The question for Li3As (Fm-3m) is which thickness of a film with (110) faces gives a band gap of 0.7 eV within 0.1 eV. Runs with LDA in FLEUR settle it. Before these calculations, all structures were relaxed with a different method, PBE. We can run the calculation at 6.5, 10.8, 15.2 and 19.5 Å, but not at any other setting.

A first run at 19.5 Å yields 1.2 eV. Run one was made at the edge of the available settings. Its value was too high, which leaves settings on one side only. Setting 10.8 Å comes next and gives 1.0 eV. The change was in the right direction but too small. The next run, at 6.5 Å, yields 0.7 eV. That meets the target of 0.7 eV within the tolerance. The search ends after three runs.